Among 9 crystals that contain tin, we look for one with a transverse speed of sound of 1.990 km/s, to within 0.070 km/s. Each candidate is calculated in turn with PBE, using GPAW.

The following table lists the mean nearest-neighbour distance for each candidate, taken from earlier calculations.

```
candidate     structure  mean nearest-neighbour distance (Å)
Ge2SnTe2Se         P3m1                               2.8562
Cd2SnO4          spinel                               2.0943
SnPbTe2            R-3m                               3.2206
ZnSnP2            I-42d                               2.4365
ZnSnSb2           I-42d                               2.7178
SnC         zinc blende                               2.1992
SnO2               Pa-3                               2.1064
ZnSnAs2           I-42d                               2.5354
TiSnO4          P-42_1m                               1.9848
```

In earlier results for crystals that contain tin, the mean nearest-neighbour distance and the transverse speed of sound mostly move in opposite directions: a larger mean nearest-neighbour distance tends to come with a lower transverse speed of sound. This informs which candidate we take.

The first candidate is SnC, and its transverse speed of sound comes out as 3.596 km/s. We are above the target, so we move to a larger mean nearest-neighbour distance and take Ge2SnTe2Se (2.8562 Å). The result is 1.940 km/s. Ge2SnTe2Se meets the target with 1.940 km/s, after two runs.